Here we look for a pressure that brings the mean nearest-neighbour distance of Ba2TiSnO6 (Fm-3m) to 2.1316 Å. The tolerance is 0.0020 Å. The runs use LDA in GPAW 26.7.0. Keep the available settings in mind. They are 0, 3, 6 and 9 GPa, and nothing in between.

The first try is at 6 GPa, and it gives 2.1223 Å. With the value too low, we look to what we know: pressure usually brings the atoms closer together. This points to 3 GPa, which gives 2.1329 Å. This is close enough to the target of 2.1316 Å, and we stop after two runs. To hit exactly 2.1316 Å, interpolation between the runs suggests about 3.37 GPa.